Out of 11 films with (11-20) faces that contain oxygen, one with a surface energy of 1.15 J/m² is sought, within 0.02 J/m². Each candidate is calculated in turn with HSE06 in the unnamed plane-wave code.

The table below gives the mean nearest-neighbour distance of every candidate, taken from earlier calculations.

| candidate | crystal structure | film | mean nearest-neighbour distance (Å) |
|---|---|---|---|
| SrTa2O6(11-20) | P-31m | 5.3 Å | 1.94 |
| Sr2ScBiO6(11-20) | R-3 | 8.7 Å | 2.10 |
| SnPb3O6(11-20) | R-3 | 5.9 Å | 2.07 |
| La2MgMnO6(11-20) | R-3 | 11.0 Å | 1.98 |
| ZrGe2O6(11-20) | P-31m | 9.8 Å | 1.86 |
| CaSnO3(11-20) | R-3 | 5.5 Å | 2.05 |
| MgTiO3(11-20) | R3c | 7.6 Å | 1.86 |
| Y2ZnNiO6(11-20) | R-3 | 10.9 Å | 1.93 |
| CoAs2O6(11-20) | P-31m | 9.6 Å | 1.80 |
| CuScO2(11-20) | R-3m | 4.8 Å | 1.88 |
| CdSnO3(11-20) | R3c | 8.3 Å | 2.04 |

The search relies on a trend seen in earlier results for films with (11-20) faces that contain oxygen. Those with a larger mean nearest-neighbour distance mostly have a lower surface energy.

1. For a start, CuScO2(11-20) is taken. Its surface energy is 1.21 J/m².
2. Since the value is too high, Y2ZnNiO6(11-20) is chosen next for its larger mean nearest-neighbour distance, 1.93 Å. It gives 1.15 J/m².

This is the crystal the search was aiming for.